I search 8 crystals that contain rubidium for an isotopically pure lattice thermal conductivity at 300 K of 3.7 W/(m K), within 0.1 W/(m K). Each candidate gets its own PET-OMAD-S calculation in UPET.

The table below lists the Debye temperature of each candidate from earlier calculations.

| candidate | elastic Debye temperature (K) |
|---|---|
| RbBiS2 | 227.82 |
| RbScS2 | 351.17 |
| RbLuTe2 | 159.47 |
| RbYS2 | 298.85 |
| RbTlO2 | 249.03 |
| RbLuS2 | 233.83 |
| RbLuSe2 | 219.01 |
| RbLaSe2 | 195.87 |

Earlier results for crystals that contain rubidium show that those with a higher Debye temperature mostly have a higher isotopically pure lattice thermal conductivity at 300 K, and I use that to guide the choice.

My first calculation is for RbLaSe2 and gives 1.9 W/(m K). Too low, so I move to a higher Debye temperature. RbYS2 has 298.85 K and comes out at 4.2 W/(m K). Too high, so I move to a lower Debye temperature. RbTlO2 has 249.03 K and comes out at 3.7 W/(m K). It falls within the tolerance, so this crystal is the one, found after three runs.